This section describes a search for the share of N replaced by As at which the calculated Young's modulus of InN (zinc blende) equals 76 GPa within 3 GPa. All runs used PET-OMAD-S as implemented in UPET. Runs are available at 0, 25, 50, 75 and 100 % and at no other settings.

A calculation at 50 % gives a value of 88 GPa. As the result lies above the target and one point alone does not show which way to proceed, we tried 0 % next, obtaining 137 GPa. The last step went in the wrong direction, so the next run was made on the other side, at 75 %. It gives 76 GPa. This lies within the tolerance, and the search ends here.